### A worked search: band gap across crystals that contain gallium

The task is to find which of 10 crystals that contain gallium has a band gap of 1.39 eV, within 0.05 eV. We shall calculate the band gap with PBEsol in Quantum ESPRESSO 7.5, taking one candidate after another. For every candidate we already know the mean atomic mass, as shown in the following table.

```json
[
  {"candidate": "GaIn2P3", "structure": "Cm", "mean atomic mass (u)": 65.4},
  {"candidate": "Al3GaSbAs2P", "structure": "Pm", "mean atomic mass (u)": 56.7},
  {"candidate": "Zn3AlGaO6", "structure": "R3m", "mean atomic mass (u)": 35.3},
  {"candidate": "AlGa2InAs4", "structure": "Amm2", "mean atomic mass (u)": 72.6},
  {"candidate": "Sc3GaIn2N6", "structure": "P3m1", "mean atomic mass (u)": 43.2},
  {"candidate": "Sc2AlGa3P3N3", "structure": "Cm", "mean atomic mass (u)": 38.4},
  {"candidate": "GaIn6As7", "structure": "R3m", "mean atomic mass (u)": 91.6},
  {"candidate": "Al2Ga3Sb2As3", "structure": "R3m", "mean atomic mass (u)": 73.1},
  {"candidate": "Al3Ga4P7", "structure": "R3m", "mean atomic mass (u)": 41.2},
  {"candidate": "MnGaNi2", "structure": "Heusler", "mean atomic mass (u)": 60.5}
]
```

Earlier results for crystals that contain gallium show that those with a higher mean atomic mass mostly have a smaller band gap. We use this to guide our choice.

1. We begin with GaIn2P3, which gives a band gap of 0.74 eV.
2. Since the value is too low, we look for a lower mean atomic mass. Al3Ga4P7 has 41.2 u, and its result is 1.38 eV.

That is close enough to the target of 1.39 eV, so the search ends with this crystal.